The aim is to find the biaxial strain in the (110) plane at which the strain normal to the plane of K2TaCl6 (Fm-3m) reaches -0.34 %, within 0.07 %. Calculations with PBEsol in GPAW answer this. Runs could be carried out at -1, -0.5, +0.5 and +1 % and at no other setting.

At -0.5 %, the result is 0.36 %. It is known that a crystal that is stretched in a plane usually gets thinner across it. With the current value too high, this fixes the side on which the next setting lies. The run at +1 % gave -0.65 %.

Following a straight line through the two latest results, the target should lie near +0.54 %. The run is made at +0.5 % and yields -0.35 %. With this result, the target of -0.34 % is met within the tolerance. The search is complete.

The complete set of runs is given below in the order of execution.

| strain (%) | normal strain (%) |
|---|---|
| -0.5 | 0.36 |
| 1 | -0.65 |
| 0.5 | -0.35 |